Consider 12 crystals of space group Cc that contain oxygen. Using PBEsol in GPAW 26.7.0, we calculate the band gap candidate by candidate until one reaches 4.33 eV within 0.20 eV. Earlier calculations give the mean nearest-neighbour distance of each candidate, as listed in the table below.

```
candidate  mean nearest-neighbour distance (Å)
GeCO4                                     1.45
SiGeP2O                                   1.93
SnSiO4                                    1.68
SiGeO4                                    1.65
SiO2                                      1.63
Na4CuO3                                   2.09
HfSnO4                                    1.93
HfGeN2O                                   1.84
Na4SnO3                                   2.17
PtGeO3                                    1.92
Na4PbO3                                   2.22
WSnO5                                     1.87
```

For crystals of space group Cc that contain oxygen, earlier results indicate that mean nearest-neighbour distance and band gap mostly run against each other. A larger mean nearest-neighbour distance tends to mean a smaller value of band gap, and we let this steer the search.

First we calculate SiO2 and obtain a band gap of 5.64 eV. This is too high, so we turn to a crystal with a larger mean nearest-neighbour distance: HfGeN2O, whose mean nearest-neighbour distance is 1.84 Å. It gives 3.35 eV. Joining the last two results by a straight line, we expect the target near a mean nearest-neighbour distance of 1.75 Å. The closest remaining candidate is SnSiO4, at 1.68 Å, which yields 3.03 eV. The result for SnSiO4 moved away from the target, against the rule of thumb, so the mean nearest-neighbour distance is not all that counts. We continue the search. We are below the target and therefore move to a smaller mean nearest-neighbour distance. For SiGeO4, at 1.65 Å, we find 4.38 eV. This is the crystal we were looking for, and it took four runs to find it.